The target is a net spin moment per atom of 2.3 μB, within 0.1 μB, and the candidates are 11 crystals of space group Pnma. Calculations with PBE+U in VASP are run for one candidate after another. For each candidate, the volume per atom is already known from previous calculations and is listed below.

```
candidate  volume per atom (Å³)
NaTiVO4                    11.6
EuSb2S4                    24.7
Gd3NiGe2                   23.2
VCuAgO4                    12.6
LiCoCuO2                   10.5
CaFeSiO4                   12.9
EuICl                      31.5
EuInPt                     24.5
LiMnAlO4                    9.6
FeSO4                      12.4
EuAl2GeSn                  25.4
```

Among crystals of space group Pnma, a larger volume per atom has mostly gone with a larger net spin moment per atom in earlier results. This trend guides the choice of candidates.

The search begins with EuSb2S4, which gives 1.0 μB. The last result falls short of the target, so EuICl is calculated next, with a larger volume per atom of 31.5 Å³. It gives 2.3 μB. With this result inside the tolerance, the crystal is identified, and the workflow stops after two runs.